## Finding the biaxial strain in the (0001) plane that gives Nb2SeS3 (P3m1) the wanted volume per atom

Goal: find the biaxial strain in the (0001) plane that brings the volume per atom of Nb2SeS3 (P3m1) to 19.161 Å³ within 0.060 Å³, using PBE+D3(BJ) calculations in VASP. I can run the calculation at -2, -1, 0, +1 and +2 % and at no other setting.

At 0 % the result is 19.353 Å³. It is known that stretching a crystal usually gives it more volume. The value I have is too high, so I stepped to -1 % on the appropriate side and obtained 19.055 Å³. The search ends without a match. Between the neighbouring settings -1 % and 0 % the result crosses 19.161 Å³, but neither run is within tolerance. I record -1 % as the closest, with 19.055 Å³, and estimate by straight-line interpolation that 19.161 Å³ would be reached at about -0.6 %.